We look for the biaxial strain in the (111) plane at which Mg4TeSe3 (Pm-3m) has an in-plane stress of -2.97 GPa. A deviation of up to 0.30 GPa is accepted. Each run is an mBEEF calculation with VASP 6.6.1. Only the settings -2, -1, +1 and +2 % are available for runs.

We start at +2 %. The result is 2.56 GPa. The search stands at a value that is too high. It is known that more stretching needs more tensile stress. Following that, the next setting is -1 %. It gives -1.43 GPa. A straight line through the last two points hits the target near -2.2 %. Running at -2 %, the closest setting, gives -2.96 GPa. This matches -2.97 GPa within the tolerance. No further runs are needed.